At which pressure does the mean nearest-neighbour distance of Cu2HgSiSe4 (I-4) come to 2.362 Å, within 0.002 Å? Calculations with PBEsol, performed in Quantum ESPRESSO, are used to answer this. Calculations are available only at the following settings: 0, 1, 2 and 4 GPa.

The starting point is 1 GPa. The result there is 2.370 Å. With the result too high, the next setting is chosen on the side indicated by physics: pressure usually brings the atoms closer together. The run at 4 GPa returns 2.345 Å. A straight line through the last two runs reaches the target at about 2.0 GPa. The nearest available setting is 2 GPa, which gives 2.361 Å. This satisfies the tolerance, and the search is concluded.